Tuning the mean nearest-neighbour distance of Ta2Si3C5 (I-4m2) by biaxial strain in the (001) plane

The study seeks the biaxial strain in the (001) plane at which Ta2Si3C5 (I-4m2) has a mean nearest-neighbour distance of 1.9383 Å, within 0.0009 Å. We run PET-OMAD-S in UPET to find it. Runs are available at -0.8, 0, +0.8 and +1.6 % and at no other setting.

A first calculation at 0 % gives 1.9439 Å. It is known that stretching a crystal usually moves its atoms apart. As the present result is too high, the search continues with −0.8 % and finds 1.9381 Å.

With this the search reaches 1.9383 Å within the tolerance and stops. Interpolation between the calculated points gives about −0.772 % for exactly 1.9383 Å.